The goal is a band gap of 5.854 eV for AlN (wurtzite), give or take 0.007 eV. The question is what biaxial strain in the (11-20) plane gets there. We use TASK calculations in GPAW 26.7.0 to find out. Before these calculations, the structures had been relaxed with r2SCAN. Runs were possible at a fixed set of settings only. These were -2.25, -1.5, -0.75 and 0 %.

We start at -1.5 %. The result is 5.969 eV. The result is above the target. We need a second point to learn the direction. At 0 %, we get 5.856 eV. That meets the target of 5.854 eV, so the search is over.